**Search over strain along [0001] under uniaxial stress for a target volume per atom of Y2C (R-3m)**

Task: find the strain along [0001] under uniaxial stress at which Y2C (R-3m) has a volume per atom of 22.69 Å³ (tolerance 0.05 Å³). Calculations are run with PBEsol in GPAW. Calculations can be carried out at -3, -1.5, 0, +1.5 and +3 % and at no other settings.

A first run at 0 % gives 22.18 Å³. The value so far is too low. Since stretching a crystal usually gives it more volume, the next setting was taken on the side this indicates: +3 %, which gave 22.71 Å³. This falls within the tolerance, so no further settings were tried.